This experiment searches 12 crystals of three elements for a net spin moment per atom of 0.24 μB, with a tolerance of 0.06 μB. The net spin moment per atom of each candidate is obtained separately with r2SCAN in the unnamed plane-wave code. The candidates and their density of states near the Fermi level, as obtained in earlier calculations, are set out below.

<table>
<tr><th>candidate</th><th>DOS within 0.2 eV of the Fermi level (states/eV per atom)</th></tr>
<tr><td>FeCoPt2 (F-43m)</td><td>0.790</td></tr>
<tr><td>In3Co4Au (P-6m2)</td><td>0.680</td></tr>
<tr><td>Fe2CoSi (F-43m)</td><td>0.519</td></tr>
<tr><td>Ni4PdPt2 (R3m)</td><td>0.743</td></tr>
<tr><td>Zr2VN3 (I4/mmm)</td><td>0.324</td></tr>
<tr><td>AlFe6Ge2 (P-62m)</td><td>0.457</td></tr>
<tr><td>MnFePt6 (Fm-3m)</td><td>0.683</td></tr>
<tr><td>TiTlNi (P-62m)</td><td>0.408</td></tr>
<tr><td>MnNi2Sn (Heusler)</td><td>0.524</td></tr>
<tr><td>VSi3C4 (P3m1)</td><td>0.152</td></tr>
<tr><td>MnCo5Pd2 (I4/mmm)</td><td>0.529</td></tr>
<tr><td>VCrO3 (R3c)</td><td>0.176</td></tr>
</table>

For crystals of three elements, previous results show that the net spin moment per atom is mostly larger where the density of states near the Fermi level is higher. The next candidate is chosen with this in mind.

Candidate 1: MnNi2Sn. Result: 1.12 μB. Too high. Moving to a lower density of states near the Fermi level, the search takes VCrO3, whose density of states near the Fermi level is 0.176 states/eV per atom, and obtains 0.20 μB. This crystal is therefore the one sought, and no further candidates are examined.